### Locating a target band gap among crystals that contain selenium

The question is which of 8 crystals that contain selenium has a band gap of 0.630 eV, within 0.080 eV. The band gap is calculated for one candidate at a time with r2SCANh in the unnamed plane-wave code. Structures used here come from an earlier relaxation with PBEsol. The table below lists the mean atomic mass, already known, for each candidate.

| candidate | mean atomic mass (u) |
|---|---|
| Zn4Se3S (R3m) | 66 |
| Be3CdSeS3 (R3m) | 39 |
| Cd5TeSe2S2 (I-4m2) | 91 |
| MgBe4Se4S (Imm2) | 41 |
| Be4HgSe4S (Imm2) | 58 |
| Be4SnSe4S (Imm2) | 50 |
| ScGeSbSe4 (I-4m2) | 79 |
| InAgSe2 (P-4m2) | 95 |

Guiding the choice is a trend seen in earlier results for crystals that contain selenium, where a higher mean atomic mass mostly goes with a smaller band gap.

The first candidate is Zn4Se3S, with a band gap of 2.602 eV.

Since the result is above the target, the next candidate has a higher mean atomic mass. The choice is InAgSe2 (95 u), which gives 0.683 eV.

Here the search stops, since this crystal meets the target within the tolerance.